This search looked among 9 crystals that contain phosphorus for one with an isotopically pure lattice thermal conductivity at 300 K of 28.1 W/(m K), within 0.6 W/(m K). Candidates were calculated one after another using PET-OMat-S in UPET. For each candidate, the Debye temperature from earlier calculations is given here.

```
candidate          elastic Debye temperature (K)
Al3Sb2P (Imm2)                             331.7
Al3GaIn2P6 (P3m1)                          397.1
In3Sb2P (Imm2)                             213.5
Ga3SbP2 (I-4m2)                            329.2
GaIn4As2P3 (Imm2)                          280.2
AlP (zinc blende)                          545.7
In7As6P (R3m)                              242.8
AlIn2AsP2 (I-4m2)                          312.4
AlIn2Sb2P (I-4m2)                          239.1
```

For crystals that contain phosphorus, earlier results indicated that the isotopically pure lattice thermal conductivity at 300 K is mostly higher where the Debye temperature is higher. This was used to pick candidates.

1. In3Sb2P was taken as the first candidate. Its isotopically pure lattice thermal conductivity at 300 K was 8.8 W/(m K).
2. This was too low, so a crystal with a higher Debye temperature came next: GaIn4As2P3, with a Debye temperature of 280.2 K. It gave 17.2 W/(m K).
3. From the last two results, a straight line pointed to a Debye temperature of about 366.8 K. The remaining crystal closest to this was Al3GaIn2P6, with 397.1 K. Its result was 28.5 W/(m K).

With 28.5 W/(m K), Al3GaIn2P6 came within the tolerance, and the search stopped after three runs.